The question was at which thickness of a hydrogen-capped film with (110) faces the electron affinity of SiGe (zinc blende) would come to 3.25 eV, with a tolerance of 0.04 eV. Calculations with LDA in CP2K were used to answer it. The crystal structures had been relaxed beforehand with PBEsol. Runs were limited to 3.9, 9.8, 15.7 and 21.5 Å, and the answer was sought among these settings only.

We started at 15.7 Å, which gave 3.39 eV. This came out too high, but one run alone did not show the direction, so a second run followed at 3.9 Å, giving 2.67 eV.

With the target lying between the runs at 3.9 Å and 15.7 Å, the next setting was 9.8 Å. The result was 3.26 eV. This was close enough to the target, and we stopped the search at that point.